Here's the question. At what biaxial strain in the (0001) plane does the density of NbMoSe4 (P-6m2) reach 6.951 g/cm³, within 0.020 g/cm³? We answer it with PBE+D3(BJ) calculations in VASP. The choices are -1.6, -0.8, 0, +0.8 and +1.6 %. Those are the only settings we can run.

The first run is at 0 %, and it gives 6.850 g/cm³. Our value is too low. Because stretching a crystal usually lowers its density, the next step is −1.6 %. It gives 7.030 g/cm³. Draw a straight line through the last two runs. It hits the target at about −0.90 %. The nearest setting we can use is −0.8 %. There we get 6.939 g/cm³. This one is within the tolerance. So we are finished. It took three runs.